### The minimum optical phonon frequency of TaN (WC type) as a function of biaxial strain in the (0001) plane: locating the target

The question for TaN (WC type) is at which biaxial strain in the (0001) plane its minimum optical phonon frequency reaches 498 cm⁻¹, within 1 cm⁻¹. We are answering it with PBE calculations in CP2K. Runs are only possible at -0.5, 0, +0.5 and +1 %.

First up is the run at 0 %, which gives 510 cm⁻¹. Since the value is too high and one run can't show the direction, we checked +0.5 % as well, which gives 504 cm⁻¹. A straight line through the last two runs reaches the target at about +1.00 %. The nearest setting we can use is +1 %, which gives 498 cm⁻¹. We are now within the tolerance of the target, so no further runs are needed. In total the search took three runs.